Pressure and the lattice parameter c of Co2Ni6Si3Ge (P3m1)

The target was a lattice parameter c of 9.85 Å, within 0.02 Å, for Co2Ni6Si3Ge (P3m1), to be reached by choosing the pressure. The calculations were done with PET-OMat-S in UPET 0.3.1. Runs were possible only at 0, 5, 10 and 15 GPa.

The first calculation was done at 0 GPa and gave 10.00 Å. At this point the result was too high. It is known that pressure usually shortens the lattice parameters, so the search moved to 10 GPa. This gave 9.81 Å. The target lay between the results at 0 GPa and 10 GPa, so the next run was at 5 GPa, between them. It gave 9.90 Å. No setting met the target. The target of 9.85 Å lay between the results for the neighbouring settings 5 GPa and 10 GPa, but neither result was within the tolerance. The closest was 10 GPa, with 9.81 Å. A straight line between the two results reaches the target at about 7.8 GPa.

All runs described above are listed below in the order in which they were carried out.

```
pressure (GPa)  c (Å)
0               10.00
10               9.81
5                9.90
```